## Which volume per atom gives Li2Se (antifluorite) the wanted pressure

The task was to set the volume per atom so that Li2Se (antifluorite) had a pressure of -4.0 GPa, within 0.2 GPa. Calculations with LDA in the unnamed plane-wave code answered it. The answer had to come from runs at 16.962, 17.684, 17.883, 18.045, 18.406 and 19.128 Å³. Those were the only settings allowed.

A first run at 17.684 Å³ came out at -2.0 GPa. A smaller volume means a higher pressure. The value so far was too high, so this fixed the side to search. We ran 17.883 Å³ and obtained -2.3 GPa. From the last two runs, a straight line gave about 19.01 Å³. We took 19.128 Å³, the closest available. It gave -4.0 GPa. This was within the tolerance. The search stopped.